We want to find the pressure at which MgTiO3 (R-3) has a minimum direct gap of 6.08 eV, give or take 0.01 eV. The runs use PBE0 in VASP. Structural relaxation was done beforehand with PBEsol. Keep in mind that calculations can be run only at 0, 3, 6 and 9 GPa, so the answer has to be one of these settings.

The search begins at 9 GPa, with a result of 6.15 eV.

Because the first run already sat at the end of the range and came out too high, every remaining setting lies on one side of it. We therefore continued with 3 GPa and obtained 6.08 eV. This meets the target of 6.08 eV within the tolerance, so no further runs are needed.